Calculations with r2SCAN in VASP determine the Debye temperature of 10 crystals of space group P-4m2, one at a time, until one comes to 155.9 K, within 10.0 K.

The table lists the known mean atomic mass of every candidate.

<table>
<tr><th>candidate</th><th>mean atomic mass (u)</th></tr>
<tr><td>GaInP2</td><td>61.62</td></tr>
<tr><td>Si7Sn</td><td>39.41</td></tr>
<tr><td>In2AsN</td><td>79.64</td></tr>
<tr><td>GaInSb2</td><td>107.02</td></tr>
<tr><td>GaInAs2</td><td>83.60</td></tr>
<tr><td>GaAlN2</td><td>31.18</td></tr>
<tr><td>La2O3</td><td>65.16</td></tr>
<tr><td>CdSnAs2</td><td>95.24</td></tr>
<tr><td>GeSnPb2</td><td>151.44</td></tr>
<tr><td>GaInBi2</td><td>150.63</td></tr>
</table>

For crystals of space group P-4m2, earlier results link the mean atomic mass to the Debye temperature: where the mean atomic mass is higher, the Debye temperature is mostly lower. The choice of candidates follows this.

For La2O3, the first candidate, the Debye temperature comes out as 319.6 K. This is too high, so a crystal with a higher mean atomic mass is next: GaInSb2, at 107.02 u. It gives 226.3 K. A straight line through the last two results puts the target at a mean atomic mass of about 138.61 u. GaInBi2 comes nearest among those left, at 150.63 u, and gives 165.1 K. This is the crystal sought. The search took three runs.